We search among 10 crystals of space group P-6m2 for one with a Fermi velocity of 4.117 ×10⁵ m/s within 0.100 ×10⁵ m/s, computing one candidate after the other with r2SCAN in VASP 6.6.1. We take the crystal structures from an earlier relaxation with PBEsol.

For each candidate, the mean atomic mass is already known:

```
candidate  mean atomic mass (u)
Pt2SbAs                   146.7
Co2NiRu                    69.4
FeNiPt2                   126.2
TaNbN2                     75.5
ZrWN2                      75.8
Ti2SiGe                    49.1
CuRu3                      91.7
Co3Pd                      70.8
NbMoAs2                    84.7
AgAu2Bi                   177.7
```

We let earlier results guide the choice: for crystals of space group P-6m2, the Fermi velocity is mostly higher where the mean atomic mass is higher. First we compute Co3Pd and find a Fermi velocity of 3.624 ×10⁵ m/s. We need a higher mean atomic mass and take NbMoAs2, with 84.7 u. It returns 4.064 ×10⁵ m/s. The result satisfies the target 4.117 ×10⁵ m/s, so the search ends here. It takes two runs.